## AlB3N4 (Pmm2): volume per atom against pressure

The pressure giving AlB3N4 (Pmm2) a volume per atom of 9.89 Å³ (within 0.05 Å³) is sought. Each run uses PBE+D3(BJ) in VASP 6.6.1. Runs are available only at 0, 1, 2, 3 and 4 GPa.

Start at 0 GPa. Result: 10.31 Å³. Because pressure lowers the volume per atom, a value that is too high calls for a step toward 2 GPa. Run at 2 GPa: 9.75 Å³.

Since the target falls between 0 GPa and 2 GPa, the next run is at 1 GPa. It gives 9.99 Å³. Search ends without a match. The target, 9.89 Å³, falls between the results for the adjacent settings 1 GPa and 2 GPa, and both miss the tolerance. 1 GPa comes closest with 9.99 Å³. A straight line between them crosses the target near 1.4 GPa.